# Strain along [010] under uniaxial stress and the volume per atom of AlInS3 (Cm)

We seek the strain along [010] under uniaxial stress at which AlInS3 (Cm) has a volume per atom of 19.56 Å³, within 0.02 Å³. The answer comes from revPBE+D3(BJ) calculations in CP2K 2026.2. The available settings are -3, -2, -1 and 0 %. No others can be used.

A first run at -1 % gives 19.68 Å³. The current result is too high. Because stretching a crystal usually gives it more volume, the search turned to -3 %, which gave 19.45 Å³. The last two runs suggest, on a straight line, about -2.0 %. So the next run is at -2 %, the nearest setting. It gives 19.56 Å³. The target of 19.56 Å³ is reached at -2 %, with 19.56 Å³.